# Search over biaxial strain in the (001) plane for a given volume per atom of TiGeO4 (Cmmm)

The runs below seek the biaxial strain in the (001) plane at which TiGeO4 (Cmmm) has a volume per atom of 10.337 Å³, within 0.020 Å³. All of them were carried out with optB88-vdW in CP2K. Calculations in this data set can be run only at -1.6, -0.8, 0, +0.8 and +1.6 %, and no intermediate settings are available.

The initial run is made at 0 % and gives 10.270 Å³. The value so far was too low, and since stretching a crystal usually gives it more volume, the search moved to +0.8 %, which gave 10.388 Å³. No setting met the tolerance. 0 % and +0.8 % are neighbouring settings whose results lie on either side of the target of 10.337 Å³, but neither comes close enough. The closer of the two is +0.8 %, with 10.388 Å³, and a straight line between the two results reaches the target at about +0.45 %.